Target: a maximum zone-centre phonon frequency without LO shift of 205 cm⁻¹, within 20 cm⁻¹. Candidates: 10 crystals of three elements. Method: RPBE in VASP 6.6.1, one calculation per candidate.

Each candidate's mean atomic mass is already available. Here they are.

```
candidate	structure	mean atomic mass (u)
GaAlAs2	P-4m2	62
Sc2SO2	I4/mmm	31
VGaC2	P6_3mc	36
Ge2SnO6	C222	40
Zn2TeSe	P3m1	84
Al3NiN	Pm-3m	31
ScAlN2	P4/mmm	25
GaAgSi	half-Heusler	69
Sn2TeS	P4/mmm	99
Sc2TeO2	I4/mmm	50
```

Earlier results for crystals of three elements show that those with a higher mean atomic mass mostly have a lower maximum zone-centre phonon frequency without LO shift, which helps guide the choice. We start with Ge2SnO6. Its maximum zone-centre phonon frequency without LO shift comes out at 948 cm⁻¹. The result is above the target. Moving to a higher mean atomic mass, we try Sn2TeS (99 u), which gives 91 cm⁻¹. A straight line through the last two results puts the target at a mean atomic mass of about 91 u. Of the crystals left, Zn2TeSe comes nearest, at 84 u, and gives 187 cm⁻¹. This crystal meets the target, so the search is done.